Status of the search among films that contain oxygen for a wanted ionisation energy

I have 9 films that contain oxygen to choose from, and I want one with an ionisation energy of 4.52 eV within 0.10 eV. I compute the ionisation energy for one candidate at a time, with PBEsol in GPAW 26.7.0.

Earlier calculations already provide the mean nearest-neighbour distance of each candidate. I list these values here.

```
candidate      crystal structure    film  mean nearest-neighbour distance (Å)
GeO2(100)                   Pbcn   4.3 Å                                 1.79
Ge2N2O(110)               Cmc2_1   4.9 Å                                 1.78
BaZnSO(100)                 Cmcm   7.8 Å                                 2.21
ZnCdO2(11-20)                R3m   5.0 Å                                 1.94
TaPO5(100)                P4/nmm   6.5 Å                                 1.64
MgGeO3(100)                 C2/m  21.3 Å                                 1.87
TeO2(001)               P4_32_12   5.6 Å                                 1.89
NbInO4(001)                 P2/c   7.7 Å                                 1.92
SrO(110)               rock salt   5.4 Å                                 2.48
```

I used a trend from earlier results for films that contain oxygen. Those with a larger mean nearest-neighbour distance mostly have a lower ionisation energy.

1. The first calculation, for SrO(110), gives 2.88 eV.
2. The value is below the target. I therefore chose BaZnSO(100), with its smaller mean nearest-neighbour distance of 2.21 Å, and got 4.55 eV.

I therefore ended the search here, since this is the crystal I set out to find.